I looked for the biaxial strain in the (11-20) plane that brings the density of Al2GaIn3N6 (P3m1) to 5.760 g/cm³, within 0.020 g/cm³, using PBEsol in VASP and trying one setting after another. Bear in mind that the calculations can be set up at -2.4, -1.2, 0, +1.2 and +2.4 % and at no other settings.

I started at 0 % and got 5.845 g/cm³.

The value so far was too high, and since stretching a crystal usually lowers its density, the next setting had to lie on the side that corrects this. I chose +2.4 %, which gave 5.669 g/cm³.

A linear estimate from the last two runs gives roughly +1.2 %, and since +1.2 % is the nearest available setting, I ran that and obtained 5.759 g/cm³.

This run, at +1.2 %, gave 5.759 g/cm³, which is close enough to 5.760 g/cm³, and so three runs were enough.